For WMoTe2Se2 (P3m1), the biaxial strain in the (0001) plane that gives a volume per atom of 23.38 Å³ within 0.08 Å³ is determined with rev-vdW-DF2, using VASP 6.6.1. Runs are possible only at the following settings: -1.5, 0, +1.5 and +3 %.

The first run, at 0 %, gives 22.91 Å³. Because stretching a crystal usually gives it more volume, and the value so far is too low, the search was moved to +3 %. A value of 23.97 Å³ was found. From a straight line through the two most recent results, the target is expected near +1.3 %. At +1.5 %, the closest available setting, 23.43 Å³ is obtained. With this, 23.38 Å³ is reached within the tolerance, and no further setting is tried.

All runs are reported below in the sequence in which they were performed.

```
strain (%)  volume per atom (Å³)
0                          22.91
3                          23.97
1.5                        23.43
```